## Setting the in-plane stress of SrCN2 (R-3m) by biaxial strain in the (0001) plane

The aim is to find the biaxial strain in the (0001) plane at which SrCN2 (R-3m) has an in-plane stress of 1.4 GPa to within 0.1 GPa, using PBEsol in VASP. The settings open to us are limited to -1.6, -0.8, +0.8 and +1.6 %.

The run at +0.8 % comes out at 0.7 GPa. The current value is too low. As more stretching needs more tensile stress, +1.6 % is the sensible next step, and it gives 1.4 GPa. This is close enough to 1.4 GPa, and the search ends after two runs.